For Lu (hcp), the pressure is varied until the basal-plane product of resistivity and mean free path reaches 14.1 ×10⁻¹⁶ Ω m² within 0.1 ×10⁻¹⁶ Ω m², with each run calculated by r2SCAN in the unnamed plane-wave code. At settings other than 0, 2, 4 and 8 GPa, no runs could be done.

Starting at 0 GPa gives a value of 15.4 ×10⁻¹⁶ Ω m². With the first run at the limit of the range and its value too high, only the settings on the far side were left to try. 2 GPa came next and gave 14.5 ×10⁻¹⁶ Ω m². Going in the same direction, the next run is at 4 GPa, since the last step was not large enough. The result is 13.9 ×10⁻¹⁶ Ω m². Settings 2 GPa and 4 GPa are neighbours, and their results bracket 14.1 ×10⁻¹⁶ Ω m². Since neither result falls within the tolerance, no setting was found. The closest result, 13.9 ×10⁻¹⁶ Ω m², belongs to 4 GPa. A linear estimate places the target at about 3.3 GPa.